The target is a density of states near the Fermi level of 1.03 states/eV per atom ± 0.04 states/eV per atom for VPt2 (Immm). The required thickness of a film with (001) faces is found from PBEsol runs in FLEUR. Geometries come from an earlier relaxation with PBE. The accessible settings are restricted to 4.2, 8.4, 12.6 and 16.9 Å.

Starting at 4.2 Å gives 1.88 states/eV per atom. An end setting was tried first, and its result exceeded the target. Settings on one side are left, so 8.4 Å is run next, yielding 1.28 states/eV per atom. The direction is right, the step too small. At 12.6 Å, further on, the result is 1.17 states/eV per atom. Moving further in the same direction, to 16.9 Å, yields 1.05 states/eV per atom. This is within tolerance, and the search ends.

Below, each run is listed in the order in which it was made.

```
thickness (Å)  DOS within 0.2 eV of the Fermi level (states/eV per atom)
4.2                                                                 1.88
8.4                                                                 1.28
12.6                                                                1.17
16.9                                                                1.05
```